The question addressed was which of 12 crystals that contain tellurium would have a minimum direct gap of 0.64 eV with a tolerance of 0.03 eV. Calculations with r2SCAN+D3(BJ) in VASP were performed on one candidate at a time. The following table records the formation energy of the candidates, taken from calculations made earlier.

| candidate | structure | formation energy (eV/atom) |
|---|---|---|
| Al8Te3Se3S2 | Pm | -0.6831 |
| Bi2Sb4Te3Se6 | C2/m | -0.2475 |
| Al8Te2Se3S3 | Cm | -0.7632 |
| W2TeSe2S | P3m1 | -0.5304 |
| Ga3SbTe4Se2 | Pm | -0.2903 |
| GeSnBi4Te8 | Cm | -0.2224 |
| In8Te4Se3S | P3m1 | -0.5386 |
| Ga2InTeSe2 | Cm | -0.5588 |
| Bi2TeSe2 | R-3m | -0.3466 |
| Ga8Te3Se3S2 | Pm | -0.5762 |
| Bi3SbTe4Se2 | Pm | -0.3058 |
| Ga3In3Te4Se2 | Cm | -0.4762 |

Among crystals that contain tellurium, a higher formation energy had been found mostly to go with a smaller minimum direct gap in earlier results. The search made use of this trend. The first calculation, for Ga3In3Te4Se2, yielded 0.87 eV. Being too high, the result led to the choice of Bi2TeSe2, a crystal with a higher formation energy of -0.3466 eV/atom, which yielded 0.99 eV. Against the expected tendency, Bi2TeSe2 gave a value further from the target, so the formation energy could not account for everything. As the value exceeded the target, the next candidate was GeSnBi4Te8, whose formation energy was higher at -0.2224 eV/atom. The result was 0.27 eV. A straight line through the last two results put the target at a formation energy of about -0.2862 eV/atom. Of the candidates left, Ga3SbTe4Se2 came nearest, at -0.2903 eV/atom, and it gave 0.82 eV. By a linear estimate from the two latest results, the target corresponds to a formation energy of about -0.2681 eV/atom. The closest remaining candidate, Bi2Sb4Te3Se6 at -0.2475 eV/atom, yielded 0.63 eV. The crystal was therefore the one sought, and the search concluded.